Which thickness of a hydrogen-capped film with (001) faces gives Ge (diamond) an electron affinity of 3.66 eV, allowing 0.02 eV? The answer comes from calculations with PBE, run in CP2K 2026.2. Runs can only be done at 5.7, 7.1, 8.5 and 10 Å. Nothing in between is available.

The search begins at 10 Å, with a result of 3.87 eV. With the first run at an extreme setting giving too high a value, there was only one way to go, and 8.5 Å was run next, giving 3.81 eV. The value moved toward the target without reaching it. Going further, to 5.7 Å, gives 3.45 eV. Between 5.7 Å and 8.5 Å the value crosses the target, so 7.1 Å is tried next, giving 3.65 eV. The target of 3.66 eV is met within the tolerance, and the search finishes after four runs.

Below, the runs discussed above are listed in the sequence in which they were performed.

| thickness (Å) | electron affinity (eV) |
|---|---|
| 10 | 3.87 |
| 8.5 | 3.81 |
| 5.7 | 3.45 |
| 7.1 | 3.65 |